At what thickness of a hydrogen-capped film with (110) faces does the electron affinity of GeSiC2 (I-42d) reach 1.99 eV, within 0.02 eV? Calculations with HSE06@PBE in GPAW 26.7.0 answer this. The geometries used here come from an earlier relaxation with PBE. No setting other than 6.4, 7.9, 9.5 and 11.1 Å is open for a run.

First run: 2.30 eV at 9.5 Å.

Too high. A single run cannot show the direction, so 6.4 Å is tried next. It gives 1.98 eV. This lies close enough to the target of 1.99 eV. The search stops after two runs.